Among 12 crystals that contain gold, one with a Young's modulus of 48.3 GPa is sought, within 4.0 GPa. The candidates are calculated one by one with r2SCAN in VASP. Each candidate has a known volume per atom from previous calculations. The table shows these values.

| candidate | structure | volume per atom (Å³) |
|---|---|---|
| In2Au | antifluorite | 23.659 |
| Au2S | Pn-3m | 24.478 |
| BaAuBi | P6_3/mmc | 33.080 |
| AuPt | R-3m | 16.345 |
| AuPt3 | Cu3Au type | 15.833 |
| Au2HgSiTe4 | I-42m | 30.936 |
| Ni3Au | Cu3Au type | 12.295 |
| Au3Rh | Cu3Au type | 16.582 |
| AuPd3 | Cmmm | 15.625 |
| AuPd3 | Cu3Au type | 15.599 |
| In3AuP2Te2 | P-4m2 | 29.368 |
| AlAuTe2 | I-42d | 29.962 |

For crystals that contain gold, earlier data link volume per atom and Young's modulus in opposite directions. A larger volume per atom mostly comes with a lower Young's modulus. The search follows this link.

Candidate one is In3AuP2Te2. Its calculated Young's modulus is 58.7 GPa. The value is too high. The next crystal, Au2HgSiTe4, has a larger volume per atom of 30.936 Å³. The result is 43.4 GPa. From a straight line through the last two results, the volume per atom should be about 30.434 Å³. AlAuTe2, with 29.962 Å³, is the nearest one left. It gives 55.7 GPa. Result: none found. The volume per atom sought lies between 29.962 Å³ and 30.936 Å³, judging by the search rule and the data gathered. Every candidate inside that window has already been tried. The best result belongs to Au2HgSiTe4, at 43.4 GPa.